# Looking among crystals of space group Pm-3m for one with a given maximum atomic spin moment

Among 12 crystals of space group Pm-3m, which one reaches a maximum atomic spin moment of 1.459 μB, within 0.070 μB? Candidates are calculated one by one with PBE in FLEUR. Structures came from an earlier relaxation with PBEsol.

Here is the density of states near the Fermi level for each candidate, taken from earlier calculations:

| candidate | DOS within 0.2 eV of the Fermi level (states/eV per atom) |
|---|---|
| Mn3SnC | 0.74 |
| Co4N | 1.30 |
| Cr4CN3 | 0.88 |
| Fe3PdN | 0.85 |
| Cr4C3N | 0.86 |
| Mn3AlC | 0.71 |
| ZnFe3C | 0.69 |
| DyRh3C | 3.27 |
| GaFe3C | 0.82 |
| Fe4N | 1.22 |
| ErRh3C | 3.87 |
| Mn3PdN | 0.78 |

Going by earlier results for crystals of space group Pm-3m, those with a higher density of states near the Fermi level mostly have a larger maximum atomic spin moment. This guides which one to try.

I began with Co4N and got a maximum atomic spin moment of 1.904 μB.

With the last result too high, Cr4C3N follows (density of states near the Fermi level 0.86 states/eV per atom, which is lower), and it gives 1.483 μB.

This crystal matches 1.459 μB within tolerance, which ends the search.